We look for the strain along [111] under uniaxial stress at which BP (zinc blende) has a band gap of 1.075 eV. A result within 0.030 eV of this counts as a match. All runs use r2SCAN in Quantum ESPRESSO 7.5. The crystal structures used here were relaxed beforehand with a different method, PBEsol. Before we look for an answer, keep in mind that calculations can only be run at a fixed set of settings, namely -4.5, -3, -1.5 and 0 %.

We begin at 0 %. This first run gives 1.396 eV. With -3 %, the next run gives 1.081 eV. We chose this setting because the first run, made at one end of the range, gave a value that was too high, which leaves only the settings on one side. We have reached 1.075 eV within the tolerance, and the search ends here.